The share of Cl replaced by Br is sought at which the volume per atom of Li6VCl8 (Fm-3m) comes to 22.26 Å³, within 0.20 Å³. The volume per atom is calculated with PET-OMat-S in UPET. The admissible settings are 0, 25, 50, 87.5 and 100 %, and no others.

The first run is at 25 % and gives 19.56 Å³.

The result falls short of the target. To find the direction, a second run is made at 0 %, giving 18.32 Å³.

The last two runs, joined by a straight line, put the target near 79 %. Run at 87.5 %, the closest available: 21.83 Å³.

Estimate (straight line, last two runs): 98 %. Available setting closest to it: 100 %, with 22.29 Å³.

The result lies within the tolerance around the target 22.26 Å³. The search stops after four runs.